Finding a given minimum direct gap among crystals that contain lithium

Which of 10 crystals that contain lithium has a minimum direct gap of 3.37 eV, within 0.10 eV? I calculated the minimum direct gap for one candidate at a time, using G0W0@r2SCAN in VASP. Structure relaxation was done earlier, with HSE06.

For every candidate, the mean atomic mass is known in advance:

| candidate | structure | mean atomic mass (u) |
|---|---|---|
| Li8TiSnO8 | Amm2 | 19.4 |
| Li8GeSnO8 | Amm2 | 20.8 |
| Li8SnPbO8 | Amm2 | 28.3 |
| Li3NbO4 | I-43m | 22.2 |
| Li8SiSnO8 | Amm2 | 18.4 |
| Li3TaO4 | I-43m | 33.2 |
| Li8ZrSnO8 | Amm2 | 21.9 |
| Li9BiSb2 | Immm | 42.9 |
| Li3BiO4 | I-43m | 36.7 |
| Li3AlGa2O6 | Cm | 23.6 |

For crystals that contain lithium, earlier results show a smaller minimum direct gap mostly in those with a higher mean atomic mass. The search follows this.

For Li8TiSnO8, the first candidate, the result is 6.09 eV.

Too high. I moved to a higher mean atomic mass with Li3TaO4 (33.2 u), which gives 6.94 eV.

Contrary to expectation from mean atomic mass, the result for Li3TaO4 lies further from the target. The search continues with another candidate. Since the value is too high, the next choice is Li9BiSb2, whose mean atomic mass is higher at 42.9 u. The result is 1.31 eV.

The linear estimate from the last two results is a mean atomic mass of about 39.4 u. The closest remaining candidate is Li3BiO4, at 36.7 u, giving 3.40 eV.

So this crystal is the one that was wanted, and no further candidates need to be checked.